**Adjustment of the density of Sr2TiMnO6 (P4/mmm) by biaxial strain in the (001) plane**

At which biaxial strain in the (001) plane does the density of Sr2TiMnO6 (P4/mmm) come to 5.538 g/cm³, to within 0.010 g/cm³? Calculations with PBEsol in CP2K 2026.2 are used to answer this. Calculations are available only at the following settings: -1.6, -0.8, 0, +0.8 and +1.6 %.

A first calculation at 0 % returns 5.409 g/cm³.

So far the result is too low. It is known that stretching a crystal usually lowers its density. The search therefore moves to -0.8 %, which yields 5.470 g/cm³.

The straight line defined by the last two runs meets the target at approximately -1.69 %. The next run is therefore made at -1.6 %, the nearest available setting, giving 5.532 g/cm³.

This value meets the target of 5.538 g/cm³ within the tolerance, which concludes the search.